Target for this series: a density of 13.301 g/cm³ for NbW2CN2 (P-6m2), within 0.020 g/cm³, by adjusting the strain along [0001] under uniaxial stress. Calculations are done with PET-OMAD-S in UPET. It should be recorded that runs were possible at -2.4, -1.2, 0, +1.2 and +2.4 % and at no other settings.

The series began at -1.2 %, with a result of 13.460 g/cm³. Given that stretching a crystal usually lowers its density, a value that is too high indicates on which side the next setting should lie. Accordingly, 0 % was chosen and gave 13.386 g/cm³. According to a linear estimate based on the last two runs, the target lies at about +1.4 %. The nearest possible setting is +1.2 %, and it gave 13.311 g/cm³. The target is thus met within the tolerance, and the search concludes.